### Adjusting biaxial strain in the (100) plane to set the strain normal to the plane of Ni2PtIrSi4 (Pm)

For Ni2PtIrSi4 (Pm), the biaxial strain in the (100) plane giving a strain normal to the plane of 2.11 %, within 0.20 %, was sought. The runs used MACE-MPA-0 in MACE. Runs were available for -2.4, -1.2, +1.2 and +2.4 %, and only for these.

At +2.4 %, the starting point, the result was −1.69 %. +1.2 % was run next and gave −0.90 %. It lay on the side indicated by physics, since a crystal that is stretched in a plane usually gets thinner across it and the value so far had been too low. A straight line through the last two runs reached the target at about −3.4 %. The nearest available setting was −2.4 %, which gave 2.20 %. With this the target of 2.11 % was met within the tolerance, and the search stopped.